### Tuning the volume per atom of WTeSe (P6_3mc) by biaxial strain in the (0001) plane

For WTeSe (P6_3mc) we search for the biaxial strain in the (0001) plane that gives a volume per atom of 22.43 Å³ within 0.05 Å³. Each run is a PBE+D3(BJ) calculation in the unnamed plane-wave code. Runs are possible only at -1.5, -0.75, 0, +0.75 and +1.5 %.

The first run, at 0 %, gives 21.92 Å³. The value so far is too low. Since stretching a crystal usually gives it more volume, the next setting to try is +0.75 %, which gives 22.18 Å³. Drawing a straight line through the last two points puts the target near +1.47 %. So we go to +1.5 %, which gives 22.45 Å³. That meets the target: at +1.5 % the result is 22.45 Å³, after three runs in total.